This workflow searches for the share of Sn replaced by Ti that brings the density of SnO2 (Pa-3) to 4.55 g/cm³ (tolerance 0.10 g/cm³). Each run is a PBE calculation in CP2K. Only the settings 0, 25, 50, 75 and 100 % are available for runs in this workflow.

A first calculation at 0 % returns 7.07 g/cm³.

The first run used a setting at the end of the available range, and its result was too high. Only settings on one side therefore remain, and the next to try is 25 %, which gives 6.53 g/cm³.

This moves towards the target without reaching it. Continuing in the same direction, 75 % gives 5.26 g/cm³.

The last step went the right way but not far enough, so the next run is at 100 %. It gives 4.52 g/cm³.

This meets the target of 4.55 g/cm³ within the tolerance, which concludes the search.

Interpolated between runs, the exact value of 4.55 g/cm³ corresponds to about 99.0 %.